## Which biaxial strain in the (110) plane gives Ba2TaInO6 (P4/mmm) the wanted density

At which biaxial strain in the (110) plane does the density of Ba2TaInO6 (P4/mmm) reach 7.86 g/cm³, within 0.01 g/cm³? We answer this with PBEsol calculations in VASP. The calculations can be set up for the following settings and no others: -1.5, -1, -0.5 and 0 %.

A first run at 0 % returns 7.70 g/cm³.

It is known that stretching a crystal usually lowers its density. The value so far is too low, so the next run uses -0.5 %, with a result of 7.75 g/cm³.

A straight line through the last two points hits the target at about -1.60 %. At -1.5 %, the closest available, we obtain 7.86 g/cm³.

This meets the target of 7.86 g/cm³ within the tolerance, and the search stops.